Task: find the thickness of a hydrogen-capped film with (110) faces at which the ionisation energy of SiGe (zinc blende) reaches 4.59 eV, within 0.03 eV. Calculations with WC in Quantum ESPRESSO 7.5 answer this. Geometries were taken from PBE relaxations done before these calculations. At 4, 6, 7.9 and 9.9 Å a run is possible, and at no other setting.

A first calculation at 9.9 Å returns 4.52 eV. Already at an end of the range, the first run gave a value that is too low. That leaves settings on one side only. Next is 6 Å, which gives 4.72 eV. Between 6 Å and 9.9 Å the value crosses the target. A run at 7.9 Å, which lies between, gives 4.59 eV. This lies within the tolerance. Done in three runs.